### Searching crystals that contain germanium for a chosen minimum direct gap

Here we look for a crystal with a minimum direct gap of 2.601 eV, within 0.100 eV, among 12 crystals that contain germanium. One candidate at a time is calculated with r2SCAN using GPAW 26.7.0.

The table below collects the formation energy for all candidates, known from earlier calculations.

| candidate | formation energy (eV/atom) |
|---|---|
| Ge3N4 (Fd-3m) | -0.06 |
| Ti2GeO6 (C2) | -2.68 |
| CsGeBr2Cl (Cm) | -1.42 |
| Si2GeC5 (Cm) | 0.25 |
| Ge4SnC (P2_1) | 0.31 |
| HfGeO4 (P2_1/c) | -2.71 |
| SiGe7 (P-43m) | 0.01 |
| GePb2O6 (C222) | -0.88 |
| CaCu2GeTe4 (I-42m) | -0.47 |
| K2GeBr6 (P4/mnc) | -1.35 |
| SiGe9 (Imm2) | 0.00 |
| Si2GeC (I-42d) | 0.12 |

Since earlier results for crystals that contain germanium show that a higher formation energy mostly comes with a smaller minimum direct gap, the formation energy gives us a hint about where to look.

The first candidate is Si2GeC5, and its minimum direct gap comes out as 2.052 eV. This is too low, so a crystal with a lower formation energy is taken next: Ge3N4, with -0.06 eV/atom. It gives 2.670 eV. Here we have found the crystal we wanted, after two runs.